## Finding a crystal with a specified band gap among crystals of space group Cm

Which of 9 crystals of space group Cm reaches a band gap of 1.34 eV, within 0.04 eV? We answer by computing candidates in turn with HSE06 in VASP 6.6.1. The crystal structures were relaxed beforehand with r2SCAN+D3(BJ). We list the candidates together with their known mean atomic masses.

| candidate | mean atomic mass (u) |
|---|---|
| ScSb3Te2Se4 | 98.13 |
| PtSn2Se5S | 95.49 |
| Mo4Se5S3 | 72.90 |
| GaSb3Te2Se3S | 95.92 |
| Sn3Se5S | 87.01 |
| ZrHf2Se4S2 | 92.02 |
| Hf2TeSeS2 | 104.61 |
| GeSnBi4Se8 | 118.50 |
| W4TeSe4S3 | 106.25 |

Earlier results for crystals of space group Cm show that a higher mean atomic mass mostly goes with a smaller band gap. This trend guides the choice of candidates.

We start with GeSnBi4Se8, which gives 0.23 eV. This falls short of the target. The next candidate has a lower mean atomic mass. We choose ZrHf2Se4S2, with 92.02 u, which yields 1.32 eV. This crystal is therefore the one sought, and the search ends.